## Screening phosphorus-doped crystals that contain nitrogen for a target gap between filled and empty levels

Among 10 phosphorus-doped crystals that contain nitrogen, one with a gap between filled and empty levels of 3.2 eV, within 0.1 eV, is sought. Each candidate gets its own PBE calculation in Quantum ESPRESSO.

Distance to the site's neighbours of each candidate, from earlier calculations:

```
candidate    crystal structure                     defect  mean distance to neighbours (Å)
GaAlN2                     R3m  P-doped, cell of 28 atoms                           2.2252
NaNO3                      R32  P-doped, cell of 45 atoms                           1.4939
GaN                   wurtzite  P-doped, cell of 36 atoms                           2.2317
Al2GaN3                   P3m1  P-doped, cell of 48 atoms                           2.1856
YN                   rock salt  P-doped, cell of 32 atoms                           2.6153
Li2CN2                  I4/mmm  P-doped, cell of 45 atoms                           1.6464
Na2LiC3N3O3                 Cm  P-doped, cell of 36 atoms                           1.6078
In4AsN3                  P-43m  P-doped, cell of 32 atoms                           2.5685
GaInN2                    P3m1  P-doped, cell of 36 atoms                           2.3509
AlGa4InN6                 P3m1  P-doped, cell of 48 atoms                           2.2116
```

Among phosphorus-doped crystals that contain nitrogen, a larger distance to the site's neighbours has mostly gone with a smaller gap between filled and empty levels in earlier results, so that guides which candidate to try. First candidate: P-doped Na2LiC3N3O3, with a gap between filled and empty levels of 3.7 eV. The value lies above the target. A larger distance to the site's neighbours is called for, and P-doped Li2CN2, at 1.6464 Å, gives 3.2 eV. The search ends here, with this crystal as the answer.